Screening crystals of space group Cmmm for a target formation energy

Out of 12 crystals of space group Cmmm, I want one whose formation energy comes to −3.309 eV/atom within 0.100 eV/atom. The calculations use LDA in SIESTA 5.4.2, and I do them for one candidate at a time.

I collected the mean nearest-neighbour distance of the candidates from earlier calculations in the following table.

| candidate | mean nearest-neighbour distance (Å) |
|---|---|
| NbCrSe4 | 2.4556 |
| HfSnSe4 | 2.6149 |
| HfTiSe4 | 2.5304 |
| ZrAlInNi2 | 2.5532 |
| AuPd3 | 2.7505 |
| ZrInCdNi2 | 2.5484 |
| Ta2O5 | 1.9171 |
| WSi | 2.5295 |
| Ti4CN3 | 2.0954 |
| VFeO4 | 1.8521 |
| AlCo2Mo | 2.5093 |
| TaNbO4 | 1.9982 |

My choice follows a trend from earlier results for crystals of space group Cmmm: a larger mean nearest-neighbour distance mostly means a higher formation energy. The first candidate is TaNbO4, with a formation energy of −3.110 eV/atom. The value lies above the target, which points to a smaller mean nearest-neighbour distance. The next candidate is Ta2O5, with 1.9171 Å, and it yields −3.324 eV/atom. That is within tolerance of the target, so this is the crystal the search was for.